Among 10 crystals with the zinc-blende structure, the search is for a crystal with a shear modulus of 32.7 GPa, allowing 5.0 GPa. Each candidate's shear modulus is computed in turn with LDA in SIESTA.

The table below lists the candidates together with their volume per atom, as obtained in earlier calculations.

```
candidate  volume per atom (Å³)
AlP                      20.182
GaP                      19.872
ZrC                      15.791
BAs                      13.561
InBi                     37.178
GaSb                     28.151
YSe                      30.776
CuBr                     21.322
BP                       11.541
HgTe                     33.694
```

Earlier results for crystals with the zinc-blende structure show that those with a larger volume per atom mostly have a lower shear modulus, and this guides the choice among the candidates. For HgTe, the first crystal examined, the result is 15.7 GPa. The last result lies below the target, which points to a crystal with a smaller volume per atom. YSe, at 30.776 Å³, produces 5.8 GPa. With YSe, the value moved in the wrong direction, a reminder that the volume per atom is only a rough guide. The search proceeds. Since the value is too low, the next candidate should have a smaller volume per atom. GaSb, with 28.151 Å³, gives 32.2 GPa. With this value close to 32.7 GPa, the search has found its crystal after three runs.